We look among 14 crystals of space group P3m1 for one with a band gap of 1.371 eV, within 0.100 eV. Each candidate is calculated separately with r2SCAN0 in VASP. The crystal structures had been relaxed with PBEsol before these calculations. For each candidate we already have the mean atomic mass, which is shown here.

| candidate | mean atomic mass (u) |
|---|---|
| MgCdSe2 | 73.66 |
| MgCdS2 | 50.21 |
| AlIn4BAs6 | 78.88 |
| MgZn2CdO4 | 41.43 |
| GaAlN2 | 31.18 |
| SiGe | 50.36 |
| Zn2Cd2TeSe2S | 84.15 |
| Zn2HgTe2S | 103.10 |
| ScGa2InO6 | 39.52 |
| InAlN2 | 42.45 |
| AlIn2As3 | 80.23 |
| MgCdTe2 | 97.98 |
| InAlSb2 | 96.33 |
| Ga3SbAsP | 72.80 |

Previous results for crystals of space group P3m1 indicate that the band gap is mostly smaller when the mean atomic mass is higher. That helps us choose among the candidates.

Our first candidate, GaAlN2, gives 5.249 eV. That is too high, so the next candidate has a higher mean atomic mass: Zn2HgTe2S, with 103.10 u. It gives 1.438 eV. This crystal matches the target of 1.371 eV, and the search ends after two runs.